We vary the share of S replaced by Te for Co3Ni3Sn4S4 (Cm). The goal is a formation energy of -0.0536 eV/atom, within 0.0200 eV/atom. The calculations use LDA in CP2K 2026.2. Only a fixed set of settings is available. These are 0, 25, 50 and 75 %.

The first run is at 0 %. It gives -0.4270 eV/atom.

The first run used the setting at one end of the range, and its result was too low. Only settings on one side of it are left. The next run uses 50 %. It gives -0.1738 eV/atom.

A linear estimate from the last two runs points to about 74 %. We take the nearest setting, 75 %. The result is -0.0586 eV/atom.

The tolerance is met. The search took three runs in total.